I want to find which of the 12 crystals that contain aluminium reaches a band gap of 1.5 eV, within 0.2 eV. To answer this I calculate one candidate at a time with PBE0@PBE in GPAW 26.7.0. Before these calculations, all structures had been relaxed with PBE. The mean atomic mass of each candidate is known in advance, as listed here.

```
candidate   structure  mean atomic mass (u)
Al5Ga2InN8      P-42m                 31.33
Al2GaAs2P        Imm2                 50.75
CaLaAlO4         I4mm                 38.57
AlGaInAs3        Imm2                 72.72
LaAl2BiO6         R32                 49.78
Al2O3            R-3c                 20.39
AlGaO3            R32                 28.94
Al5GaAs6         P31m                 54.51
Al2Ga2P3N          Cm                 37.54
AlGaInAs3          Cm                 72.72
AlGa3P4          Amm2                 45.01
YAlGa4N6           Cm                 39.90
```

Earlier results for crystals that contain aluminium show that those with a higher mean atomic mass mostly have a smaller band gap. This relation guides the choice among the candidates.

First run: LaAl2BiO6, giving 4.6 eV. The value lies above the target, which points to a higher mean atomic mass. The next candidate is AlGaInAs3 (Imm2), with 72.72 u, and it yields 1.6 eV. That is within tolerance of the target, so this is the crystal the search was for.